# Searching over strain along [001] under uniaxial stress for a target minimum direct gap in CsPH2O4 (P2_1/m)

The task is to find the strain along [001] under uniaxial stress at which CsPH2O4 (P2_1/m) has a minimum direct gap of 7.268 eV. A result within 0.006 eV counts. We use HSE06 in the unnamed code. The structures used here were not relaxed with the same method. They had been relaxed with r2SCAN first. Our choice is limited to -4.5, -3, -1.5 and 0 %. Any other setting is outside what we can compute.

First try: 0 %. This gives 7.190 eV.

The first run sat at the edge of the available settings. Its result was too low, so every remaining candidate lies on one side. We try −1.5 % and get 7.227 eV.

Draw a straight line through the last two runs. It reaches the target at about −3.2 %. The nearest available setting is −3 %. It gives 7.266 eV.

The result lies within the tolerance. The search is over after three runs.